Goal: find the biaxial strain in its plane at which the band gap of Ge2Sn2P2IBr (single layer) reaches 0.84 eV, within 0.01 eV. Calculations with PBEsol in VASP 6.6.1. The grid of settings is fixed at -1.5, -0.75, 0 and +1.5 %, so every run has to use one of these.

Starting at +1.5 %: 0.99 eV. Run one sat at the edge of the available settings and came out too high. With one side left to search, -0.75 % is next. Result: 0.85 eV. That meets the target of 0.84 eV within tolerance. Search closed after two runs.